Target lattice thermal conductivity at 300 K 12.6 W/(m K), tolerance 2.0 W/(m K), among 14 crystals that contain indium. Calculations one candidate at a time, PET-OMat-S+D3(BJ) in UPET 0.3.1. Listed below, the mean atomic mass of every candidate, known beforehand.

```
candidate    structure  mean atomic mass (u)
Ga5InSb6          P3m1                    99
Al2InAs3          P3m1                    66
GaInN2          Pmc2_1                    53
InP        zinc blende                    73
Al2InAsP2        I-4m2                    51
AlInAs2          P-4m2                    73
In4BiP3          P-43m                    95
Ga4In3As7          R3m                    82
GaIn3N4         P6_3mc                    59
Al3InSb4         I-42m                    85
InAgO2        P6_3/mmc                    64
YScIn2N4           R3m                    52
GaInP2            P3m1                    62
Al2InSb3         I-4m2                    89
```

Earlier results for crystals that contain indium show that a higher mean atomic mass mostly goes with a lower lattice thermal conductivity at 300 K. This guides the choice of the next candidate.

1. First candidate: InP, with a lattice thermal conductivity at 300 K of 66.3 W/(m K).
2. Since the value is above the target, In4BiP3 follows, with its higher mean atomic mass of 95 u. It gives 6.8 W/(m K).
3. Linear estimate from the last two results: mean atomic mass about 93 u. Closest remaining candidate Al2InSb3 (89 u) gives 13.4 W/(m K).

The target was 12.6 W/(m K), and this crystal meets it. Search stopped after three runs.